The question is which of 10 films that contain fluorine has an ionisation energy of 5.4 eV, within 0.1 eV. Candidates were calculated one after another with PBEsol+D3(BJ) using SIESTA 5.4.2. The mean nearest-neighbour distance of each candidate, as known from earlier calculations, is listed in the following table.

```
candidate      crystal structure                     film  mean nearest-neighbour distance (Å)
LuOF(0001)                  R-3m                   12.4 Å                                 2.25
KSbF6(001)                 Fm-3m                   13.6 Å                                 2.01
LaAgF4(11-20)               R-3m                    4.1 Å                                 2.21
RbAgF2(001)                    –  11 Å, Ag at the surface                                 2.48
SrF2(111)               fluorite                    6.7 Å                                 2.46
ZnHgF4(100)                 Cmmm                   14.0 Å                                 2.07
RbLaF4(11-20)               R-3m                    6.2 Å                                 2.38
RbF(001)               rock salt                   14.0 Å                                 2.74
RbKF2(001)                     –   11 Å, K at the surface                                 2.66
LaOF(0001)                  R-3m                    6.7 Å                                 2.41
```

For films that contain fluorine, earlier results indicate that the ionisation energy is mostly lower where the mean nearest-neighbour distance is larger. This was taken into account when the candidates were chosen. The first candidate is RbLaF4(11-20), whose ionisation energy was calculated as 6.7 eV. Too high a result led to the choice of a crystal with a larger mean nearest-neighbour distance, namely RbF(001) (2.74 Å), which yielded 5.4 eV. The calculation for RbF(001) gave 5.4 eV, which satisfies the target of 5.4 eV, after two runs in total.